Question: which of 13 crystals that contain aluminium has a mean nearest-neighbour distance of 1.88 Å, within 0.04 Å? The mean nearest-neighbour distance is calculated with MACE-MPA-0+D3(BJ) in MACE 0.3.16, one candidate at a time. Known beforehand: the mean atomic mass of every candidate.

\begin{tabular}{lr}
\hline
candidate & mean atomic mass (u) \\
\hline
Al2CS (P3m1) & 24.5 \\
ScAl2InN4 (Pm) & 33.7 \\
Al4TeSe2S (P3) & 53.2 \\
GaAlP2 (Cm) & 39.7 \\
AlB5N6 (P31m) & 13.8 \\
ScAl3O6 (R3) & 22.2 \\
Al2GaSb3 (P3m1) & 81.5 \\
GaAlP2 (P-4m2) & 39.7 \\
AlAsO4 (I-4) & 27.7 \\
AlAgTe2 (P3m1) & 97.5 \\
Al3InN4 (Pm) & 31.5 \\
AlHO2 (Pmn2\_1) & 15.0 \\
Al3As2P (Imm2) & 43.6 \\
\hline
\end{tabular}

Among crystals that contain aluminium, earlier results link the two properties. When the mean atomic mass is higher, the mean nearest-neighbour distance is mostly larger. The choice follows this.

Start with AlHO2. Result: 1.36 Å.

The value falls short. The choice moves to a higher mean atomic mass: Al3As2P, at 43.6 u. It gives 2.39 Å.

The last two results define a straight line. It meets the target near a mean atomic mass of 29.4 u. Closest left: AlAsO4, at 27.7 u, giving 1.72 Å.

A straight line through the last two results puts the target at a mean atomic mass of about 31.5 u. Of the candidates left, Al3InN4 comes nearest, at 31.5 u. It gives 1.91 Å.

The result is within the tolerance. The search ends with this crystal.